# Finding the shear strain between [110] and [001] that gives AlP (zinc blende) a wanted minimum direct gap

For AlP (zinc blende), we look for the shear strain between [110] and [001] that brings the minimum direct gap to 3.67 eV, within 0.01 eV. Each setting is calculated with r2SCAN, using the unnamed plane-wave code. The available settings are 0, +1.12, +2.25 and +3.38 %. Runs at other values are not possible.

At +2.25 % the result is 3.77 eV. This is too high, and one run does not show which way to go, so a second run is made at +3.38 %. It gives 3.67 eV. The result falls within the tolerance. No further runs are needed.